The aim is to find which of 9 crystals of space group P2_1/c has a band gap of 2.2 eV, within 0.1 eV. The band gap is calculated for one candidate at a time, with rVV10 in VASP. Before these calculations, all structures were relaxed with r2SCAN.

Each candidate's mean atomic mass is already available. The values are given below.

```
candidate,mean atomic mass (u)
HfSe2,112.1
HfSnO4,60.2
LuScAl2Se6,74.8
LuScAl2O6,37.0
ZrSnO4,45.7
TiSe2,68.6
LuScAl2S6,46.6
SnSiO4,35.1
ZrO2,41.1
```

Among crystals of space group P2_1/c, a higher mean atomic mass mostly goes with a smaller band gap, as earlier results show. The search uses this to choose the next candidate. Beginning with LuScAl2S6, the calculated band gap is 0.9 eV. Being below the target, this calls for a candidate with a lower mean atomic mass. SnSiO4, at 35.1 u, gives 2.2 eV. This crystal is therefore the one that was sought.